# Screening crystals of four elements by volume per atom

Which of 12 crystals of four elements has a volume per atom of 11.424 Å³, within 0.900 Å³? We calculate the volume per atom for one candidate at a time, with PBE in VASP. The table gives the known mean atomic mass of each candidate.

| candidate | mean atomic mass (u) |
|---|---|
| CdHgAsI (R3m) | 128.71 |
| Cd3HgPd3Sn (Pm) | 121.97 |
| KLiHI (P4mm) | 43.49 |
| ZnBe2Al2Cu (Pm) | 33.49 |
| Zr3Ru2WSi3 (Amm2) | 82.66 |
| Y3CdFeAu4 (R-3) | 135.87 |
| AlGaIn3Sb5 (Cm) | 105.00 |
| AlGa5Sb3As3 (P3m1) | 80.47 |
| LiMn2N2F2 (Cm) | 26.12 |
| ScV2SiB (Cmcm) | 37.15 |
| Li4AlGa3O8 (P-3m1) | 24.49 |
| Sr2VSbO6 (P4/mmm) | 44.39 |

The choice follows a trend from earlier results for crystals of four elements: a higher mean atomic mass mostly comes with a larger volume per atom.

The first candidate is ZnBe2Al2Cu. Its volume per atom comes out as 13.672 Å³. We need a lower value, so we move to a lower mean atomic mass. Li4AlGa3O8 has 24.49 u and gives 10.895 Å³. This crystal meets the target. No further calculation is needed.